UPET 0.3.1 calculations with PET-OMat-S+D3(BJ) guide the search. The target is a volume per atom of 17.47 Å³ for SiO2 (C2), within 0.03 Å³. We vary the biaxial strain in the (001) plane. Our data set gives results at -1.5, -0.75, 0, +0.75 and +1.5 % only.

The first run, at 0 %, gives 17.18 Å³. Physics points the way here: stretching a crystal usually gives it more volume. With the value too low, we pick +1.5 %. The result is 17.48 Å³. This meets the target of 17.47 Å³. The search ends. To hit 17.47 Å³ exactly, the setting would be about +1.450 %, by interpolation between the runs.